The aim is to find, among 10 crystals with the Heusler structure that contain tin, a crystal whose minimum optical phonon frequency is 113 cm⁻¹ to within 2 cm⁻¹. Each candidate is calculated in turn with PET-MAD-S 1.6 using UPET. From earlier calculations, the mean nearest-neighbour distance of each candidate is already known:

\begin{tabular}{lr}
\hline
candidate & mean nearest-neighbour distance (Å) \\
\hline
LiAg2Sn & 2.8641 \\
Cu2AgSn & 2.7300 \\
CuAg2Sn & 2.8328 \\
ZnAg2Sn & 2.9003 \\
Ag2AuSn & 2.9219 \\
Li2MgSn & 2.8659 \\
Ag2PdSn & 2.8516 \\
CdAg2Sn & 2.9684 \\
Li2CdSn & 2.8809 \\
LiPd2Sn & 2.7270 \\
\hline
\end{tabular}

Among crystals with the Heusler structure that contain tin, earlier results indicate that a larger mean nearest-neighbour distance usually goes with a lower minimum optical phonon frequency. That trend is used to guide the search. Li2CdSn was calculated first and gives a minimum optical phonon frequency of 78 cm⁻¹. The value falls short, so the next choice is Cu2AgSn, whose mean nearest-neighbour distance of 2.7300 Å is smaller. Its result is 101 cm⁻¹. As the result lies below the target, the search continues with LiPd2Sn, where the mean nearest-neighbour distance is smaller at 2.7270 Å, and obtains 114 cm⁻¹. Since this meets the target value 113 cm⁻¹, the search is finished.